Which of 15 crystals of four elements has a Young's modulus of 66 GPa, within 7 GPa? We calculate the Young's modulus for one candidate at a time, using PBEsol in VASP 6.6.1. Earlier calculations give the formation energy for each candidate. They are listed in the table below.

\begin{tabular}{lrr}
\hline
candidate & structure & formation energy (eV/atom) \\
\hline
Ga3InSb3As & P3m1 & -0.096 \\
Zn2BeSe2S & P3m1 & -0.703 \\
NbAlRhRu & P4mm & -0.622 \\
Al2GaPN2 & Cm & -0.787 \\
Ga4InSb4P & I-4 & -0.138 \\
ZnCd2HgSe4 & P-4m2 & -0.481 \\
CdHg2Te2S & P3m1 & -0.215 \\
In4GeBi2Te & I-42m & -0.011 \\
Ca2BiSbO6 & C2/m & -2.145 \\
CaCd2SbP & P3m1 & -0.483 \\
MgZnCd2Te4 & Pmm2 & -0.486 \\
LuY3Ni4Sb4 & P-43m & -0.938 \\
Na2SbPN4 & I-4 & -0.335 \\
InAuPdSb & P3m1 & -0.339 \\
AlGa3In2N6 & P31m & -0.539 \\
\hline
\end{tabular}

The choice was guided by earlier results for crystals of four elements. In that group, those with a higher formation energy mostly have a lower Young's modulus. For AlGa3In2N6, the first candidate, we get 220 GPa. That value is too high. We move to a higher formation energy and take In4GeBi2Te, whose formation energy is -0.011 eV/atom. The result is 43 GPa. We draw a straight line through the last two results. It meets the target at a formation energy of about -0.080 eV/atom. The nearest remaining crystal is Ga3InSb3As (-0.096 eV/atom). Its result is 68 GPa. This result is within the tolerance, so the search is over. This is the crystal we wanted.